Search over biaxial strain in the (001) plane for a specified mean nearest-neighbour distance of CdCu2GeTe4 (I-4)

We require the biaxial strain in the (001) plane that brings the mean nearest-neighbour distance of CdCu2GeTe4 (I-4) to 2.586 Å (tolerance 0.001 Å). Runs were made with SIESTA 5.4.2 at the PBEsol level. For this study, calculations are possible at -4.5, -3, -1.5 and 0 % and at no other setting.

At 0 % the result is 2.591 Å.

It is known that stretching a crystal usually moves its atoms apart. As the present value is too high, the next run uses -1.5 %, which returns 2.586 Å. That is close enough to the target, and the search stops at this point.